**Finding the pressure that gives Ga2InP3 (Imm2) the wanted density**

For Ga2InP3 (Imm2) I looked for the pressure that gives a density of 4.469 g/cm³, accepting a deviation of up to 0.020 g/cm³. The calculations were done with PBEsol in Quantum ESPRESSO. For this check, calculations are possible at 0, 2, 4 and 8 GPa only, and I cannot add intermediate settings.

At 0 GPa the result is 4.430 g/cm³. It is known that pressure raises the density. The value I have is too low, so I stepped to 4 GPa on the appropriate side and obtained 4.638 g/cm³. Since the target falls between the values at 0 GPa and 4 GPa, I chose 2 GPa, which lies between them, and got 4.536 g/cm³. No setting meets the target. The target of 4.469 g/cm³ lies between the results for 0 GPa and 2 GPa, which are neighbours, but neither is within tolerance. The closest is 0 GPa with 4.430 g/cm³. A straight line between the two results reaches 4.469 g/cm³ at about 0.7 GPa.